## A crystal with a set bulk modulus among crystals of space group Cmmm

Target: a bulk modulus of 172.27 GPa, within 4.00 GPa. Candidates: 15 crystals of space group Cmmm. Method: rigid-ion Morse in LAMMPS, one candidate per run. From earlier calculations, the candidates have the following mean nearest-neighbour distances:

| candidate | mean nearest-neighbour distance (Å) |
|---|---|
| TiGeO4 | 1.907 |
| Ba2SrTi3O9 | 2.146 |
| Ba3Ti2SnO9 | 2.163 |
| Zr2Sn3O10 | 2.056 |
| SnSiO4 | 1.842 |
| TiSiGe2O8 | 1.873 |
| Mg3ZnO4 | 2.106 |
| Zr2TiSiO8 | 1.896 |
| TiSnO4 | 1.971 |
| ZrTi3O8 | 1.968 |
| Ba2SrZr3O9 | 2.261 |
| TiSiO4 | 1.841 |
| Ti2Sn3O10 | 1.982 |
| GeSn3O8 | 1.962 |
| Ba3Zr2SnO9 | 2.249 |

The choice draws on earlier results for crystals of space group Cmmm: there, a larger mean nearest-neighbour distance usually comes with a lower bulk modulus. The search starts with ZrTi3O8, which gives 234.14 GPa. The value exceeds the target, which points to a larger mean nearest-neighbour distance. Ba3Ti2SnO9, with 2.163 Å, gives 159.57 GPa. A linear estimate gives a mean nearest-neighbour distance of about 2.130 Å for the target. Among those left, Ba2SrTi3O9 with 2.146 Å is closest, and its value is 164.46 GPa. The value falls short of the target, which points to a smaller mean nearest-neighbour distance. Mg3ZnO4, with 2.106 Å, gives 173.28 GPa. This crystal fits the target, and no further candidates are needed.